For C (P6_3/mmc), we look for the biaxial strain in the (0001) plane that brings the strain normal to the plane to 0.12 %, within 0.02 %. Each setting is calculated with LDA, using CP2K 2026.2. The available settings are -1, -0.5, +0.5 and +1 %. Runs at other values are not possible.

Run 1 is at -0.5 %. It gives -0.12 %.

That is lower than wanted, but from one run the direction is unclear. A run at -1 % gives -0.25 %.

A straight line through the last two runs reaches the target at about +0.42 %. The nearest available setting is +0.5 %, which gives 0.12 %.

The result falls within the tolerance. No further runs are needed.